Target bulk modulus: a search over crystals that contain indium

Target: a bulk modulus of 40.33 GPa, within 6.00 GPa, among 15 crystals that contain indium. Candidates are computed one by one using PET-OMAD-S in UPET 0.3.1.

From earlier calculations, the candidates have the following formation energies:

| candidate | structure | formation energy (eV/atom) |
|---|---|---|
| In3BSb4 | P-43m | 0.1467 |
| In2SbP | R3m | -0.0851 |
| AlGa2In3Sb6 | C222 | -0.0866 |
| Al3InSb2As2 | P-4m2 | -0.2013 |
| GaIn2SbP2 | P3m1 | -0.1083 |
| AlGaIn4As6 | Cm | -0.2478 |
| Sc4Al2GaInN8 | P2/m | -1.2721 |
| GaIn3As3P | R3m | -0.1942 |
| In7SbAs5P | R3m | -0.1657 |
| GaIn5As6 | Pm | -0.2057 |
| ScIn3N4 | Pm-3m | -0.3599 |
| TaInSe2S2 | P2_1/c | -0.5228 |
| AlInSbP | Pmm2 | -0.1822 |
| In6SbAs2P3 | P-4m2 | -0.1609 |
| Sc4AlInN6 | Pmmm | -1.5128 |

Earlier results for crystals that contain indium show that those with a higher formation energy mostly have a lower bulk modulus, which guides the choice.

For In6SbAs2P3, the first candidate, the result is 55.14 GPa.

Above the target, hence AlGa2In3Sb6 next, whose formation energy of -0.0866 eV/atom is higher. Result: 43.47 GPa.

This lies close enough to the target of 40.33 GPa, which makes this crystal the answer.